The question was at which strain along [0001] under uniaxial stress the mean nearest-neighbour distance of CdHgS2 (P3m1) reached 2.557 Å, within 0.001 Å. It was answered with PET-MAD-S 1.6 calculations in UPET 0.3.1. Runs were available for -2, -1, 0, +1 and +2 %, and only for these.

The search began at 0 %, which gave 2.554 Å. The value so far was too low. Because stretching a crystal usually moves its atoms apart, the next run used +2 %, which gave 2.560 Å.

A linear estimate from the last two runs put the target at about +1.0 %. The run was made at +1 %, the closest setting available, and gave 2.557 Å. Since this met the target within the tolerance, the search was complete after three runs.

The following table records every run in the order it was made.

| strain (%) | mean nearest-neighbour distance (Å) |
|---|---|
| 0 | 2.554 |
| 2 | 2.560 |
| 1 | 2.557 |